The question here is at which biaxial strain in the (001) plane the minimum direct gap of Ba2CaWS6 (I4/m) reaches 1.11 eV, within 0.02 eV. We answer it with calculations using GLLB-SC in GPAW. The atomic positions and cell shapes were taken from a prior relaxation with PBEsol. Keep in mind that runs exist for -3, -2, -1 and 0 % only.

We start at -1 %, which gives 1.05 eV. That is too low, and one run alone does not show which way to go, so a second run is made at -3 %. It gives 0.81 eV. That moved away from the target, so we turn around and try 0 %, which gives 1.12 eV. With this result the target of 1.11 eV is met, and the search ends.